Tuning the band gap of ZnHgSnS4 (I-4) by share of S replaced by Se

We seek the share of S replaced by Se that brings the band gap of ZnHgSnS4 (I-4) to 1.769 eV, within 0.030 eV, using HSE06 calculations in VASP. The geometries used here come from a relaxation with PBEsol. Runs can be made only at 0, 25, 50, 75 and 100 %.

First result, at 50 %, is 1.861 eV.

The value is too high. One run does not give the direction, so a second run follows at 75 %: 1.711 eV.

The target 1.769 eV falls between the results for 50 % and 75 %, which are adjacent settings. Both miss the tolerance. Closest: 75 %, at 1.711 eV. A straight line between the two results crosses the target near 65 %.